## Search over biaxial strain in the (001) plane for a target in-plane stress of TiSn3Se2S6 (Cm)

The question addressed is at which biaxial strain in the (001) plane the in-plane stress of TiSn3Se2S6 (Cm) reaches -1.03 GPa, within 0.20 GPa. This is answered by PBEsol calculations in VASP. Runs are possible at -2.4, -1.2, +1.2 and +2.4 % and at no other settings.

A first run was made at -2.4 %, giving -2.14 GPa.
With the value so far being too low, the search is moved towards -1.2 %, because more stretching needs more tensile stress. This run gives -1.05 GPa.
As the target is reached within the tolerance, the search is stopped. Two runs were made in all.